For Zn2SeS (Pmn2_1), the biaxial strain in the (010) plane is adjusted until the minimum direct gap comes to 2.150 eV, within 0.007 eV. The minimum direct gap is calculated with r2SCAN in GPAW. Runs are available only at -0.8, 0, +0.8 and +1.6 %.

The first run, at +1.6 %, gives 2.130 eV. The starting setting was the most extreme one available. Its value fell short of the target. Settings on the far side do not exist, so the search moved the other way. With 0 %, the value is 2.193 eV.

A linear estimate from the last two runs puts the target near +1.09 %. The closest setting is +0.8 %, which gives 2.164 eV. No available setting reaches 2.150 eV within the tolerance. The bracketing neighbours are +0.8 % and +1.6 %. The closest result is 2.164 eV, from +0.8 %. A straight line through both results crosses the target at roughly +1.13 %.

Each run described above appears in the table below. The order is the order of computation.

| strain (%) | minimum direct gap (eV) |
|---|---|
| 1.6 | 2.130 |
| 0 | 2.193 |
| 0.8 | 2.164 |